The aim is to find the biaxial strain in the (001) plane at which the band gap of Si9Ge (I-4) reaches 0.940 eV, to within 0.020 eV. This is determined from calculations with HSEsol in VASP 6.6.1. The geometries come from an earlier relaxation with PBEsol. Runs can be carried out at -2.4, -1.6, -0.8 and 0 %, and nowhere in between.

A first run at 0 % yields 1.074 eV. With the first result too high at an end of the range, only one side of the settings was left to try. Setting −1.6 % came next and yielded 0.896 eV.

The target lies between the results at −1.6 % and 0 %, so the next run is at −0.8 %, between the two. It gives 0.993 eV. No setting meets the tolerance. The target of 0.940 eV lies between the results for the neighbouring settings −1.6 % and −0.8 %, but neither is close enough. The nearer is −1.6 %, with 0.896 eV, and a straight line between the two results reaches the target at about −1.24 %.

Below is the full set of runs, listed in the order performed.

| strain (%) | band gap (eV) |
|---|---|
| 0 | 1.074 |
| −1.6 | 0.896 |
| −0.8 | 0.993 |